This report tracks a search: we vary the biaxial strain in the (0001) plane for Se (P3_121) until its volume per atom reaches 23.441 Å³ within 0.040 Å³, calculating with PBE+D3(BJ) in GPAW. We restrict the search to -2.25, -1.5, -0.75 and 0 %, since the setup allows runs at these settings only.

The first run, at 0 %, gives 24.196 Å³. The current value is too high, and stretching a crystal usually gives it more volume. The next run therefore uses -1.5 % and returns 23.679 Å³. The last two runs define a straight line that meets the target at roughly -2.19 %. We take -2.25 %, the nearest available setting, and obtain 23.424 Å³. That meets the tolerance, and the search for 23.441 Å³ ends here.